# Picking a crystal by its shear modulus from crystals of space group Pm-3m

Which of 13 crystals of space group Pm-3m has a shear modulus of 15 GPa, within 3 GPa? The shear modulus is calculated with SevenNet-0 in SevenNet 0.13.0, one candidate at a time.

Earlier calculations give the following mean nearest-neighbour distances for the candidates.

```
candidate  mean nearest-neighbour distance (Å)
Sr4Te3Se                                  3.31
Ca3MgSe4                                  2.93
Zn4Te3Se                                  2.84
TiPd3Si8                                  2.50
Lu3PbS4                                   2.78
V4N                                       2.10
GaIn3Sb4                                  3.03
CaMg3Se4                                  2.82
Ta4N                                      2.34
Sc3InN4                                   2.28
Gd3TiC                                    2.71
TaMo3C4                                   2.20
HfTa3C4                                   2.26
```

Guide for the choice: in earlier results for crystals of space group Pm-3m, the shear modulus was mostly lower where the mean nearest-neighbour distance was larger.

First run: Gd3TiC, giving 31 GPa. The result is above the target. We move to a larger mean nearest-neighbour distance and take CaMg3Se4 (2.82 Å), which gives 30 GPa. Since that is too high, GaIn3Sb4, with a larger mean nearest-neighbour distance of 3.03 Å, is next. Result: 18 GPa. That is the crystal sought. Search complete after three runs.